# Finding a target density among crystals that contain magnesium

In this part I wanted to find out which of 12 crystals that contain magnesium has a density of 3.05 g/cm³, within 0.09 g/cm³. I calculated the density for one candidate at a time with PET-OMat-S in UPET 0.3.1.

Since the mean atomic mass was already available for all candidates, I collected it in this table.

```json
[
  {"candidate": "Mg3ZnTe4", "structure": "Pm-3m", "mean atomic mass (u)": 81.09},
  {"candidate": "MgCd2CuS4", "structure": "P3m1", "mean atomic mass (u)": 55.11},
  {"candidate": "Mg2CdCu3Sb4", "structure": "P-42m", "mean atomic mass (u)": 83.87},
  {"candidate": "CaMgWMoO8", "structure": "I-4", "mean atomic mass (u)": 39.35},
  {"candidate": "Mg2Cu", "structure": "Fddd", "mean atomic mass (u)": 37.39},
  {"candidate": "Mg3InC", "structure": "Pm-3m", "mean atomic mass (u)": 39.95},
  {"candidate": "MgZnCd2Se4", "structure": "Amm2", "mean atomic mass (u)": 78.80},
  {"candidate": "MgZnCd6Se5S3", "structure": "Cm", "mean atomic mass (u)": 78.45},
  {"candidate": "MgCd3Co2O6", "structure": "P31m", "mean atomic mass (u)": 47.95},
  {"candidate": "MgCd7Se8", "structure": "P3m1", "mean atomic mass (u)": 90.18},
  {"candidate": "Mg3Al2N4", "structure": "C2/c", "mean atomic mass (u)": 20.32},
  {"candidate": "Mg4Te2SeS", "structure": "Pm", "mean atomic mass (u)": 57.93}
]
```

My choice was guided by a trend in earlier results for crystals that contain magnesium: those with a higher mean atomic mass mostly also have a higher density. For MgZnCd2Se4, the first candidate, I got a density of 4.76 g/cm³. The value was too high. I therefore picked Mg2Cu, with a lower mean atomic mass of 37.39 u, and got 3.44 g/cm³. A straight line through the last two results puts the target at a mean atomic mass of about 25.16 u. Of the candidates left, Mg3Al2N4 (20.32 u) comes nearest, and it gave 3.05 g/cm³. I took this crystal as the answer, having made three runs.